**Which of the films that contain gallium has the wanted ionisation energy**

We search 17 films that contain gallium for an ionisation energy of 4.597 eV, within 0.090 eV. Candidates are calculated one by one with PBE in GPAW 26.7.0. Before these calculations, each structure was relaxed with PBEsol.

The band gap of every candidate is known from earlier calculations. The table lists them.

```
candidate            crystal structure                     film  band gap (eV)
Al2GaSb3(11-20)                   P3m1                    8.7 Å           0.70
GaInSbN(11-20)                    P3m1                    7.7 Å           0.21
Al4Ga2Sb3As3(11-20)                  –   9 Å, As at the surface           0.82
AlGa2InO6(100)                       –  12 Å, In at the surface           2.44
Ga2AsP(11-20)                     P3m1                    7.8 Å           1.57
AlGa2AsP2(010)                      Cm                    3.9 Å           1.88
AlGaInP3(010)                       Cm                    3.9 Å           1.98
AlGaAsN(11-20)                     R3m                    7.0 Å           0.85
AlGaSbAs(11-20)                   P3m1                    8.3 Å           1.03
GaInAs2(11-20)                    P3m1                    4.1 Å           1.72
Ga2PN(11-20)                      P3m1                    5.3 Å           1.08
AlGaInAs3(100)                    Imm2                    4.1 Å           1.53
Sc2GaN3(010)                      Immm                    4.5 Å           1.36
ScAlGaN3(110)                     I4mm                    6.5 Å           1.49
ScGa2InO6(10-10)                 P-3m1                    8.6 Å           1.88
GaInAsP(11-20)                     R3m                    8.1 Å           1.23
Ga2BiSb(110)                         –   9 Å, Sb at the surface           0.36
```

For films that contain gallium, earlier results show that a larger band gap mostly goes with a higher ionisation energy. This guides the choice.

Ga2PN(11-20) is tried first. Its ionisation energy is 5.395 eV.

The value is too high. Next comes Ga2BiSb(110), whose band gap is smaller, at 0.36 eV. It gives 4.230 eV.

A linear estimate from the last two points gives a band gap of about 0.59 eV. Of those left, Al2GaSb3(11-20) comes nearest, with 0.70 eV. It gives 4.585 eV.

So this crystal is the one. The search took three runs.